The task is to find the pressure at which TaAlCo (Cmmm) has a mean nearest-neighbour distance of 2.6624 Å, within 0.0010 Å. I use PBE in SIESTA 5.4.2 for the calculations. Keep in mind that the calculations cover just 0, 1.5, 3 and 4.5 GPa. Values in between were not computed.

The first calculation is at 1.5 GPa. It gives 2.6696 Å. The value so far is too high. Since pressure usually brings the atoms closer together, I know which side to search on, and I try 4.5 GPa next. It gives 2.6562 Å. Drawing a straight line through the last two results, I expect the target near 3.1 GPa. I run the closest available setting, 3 GPa, and get 2.6628 Å. That is within the tolerance, which ends the search.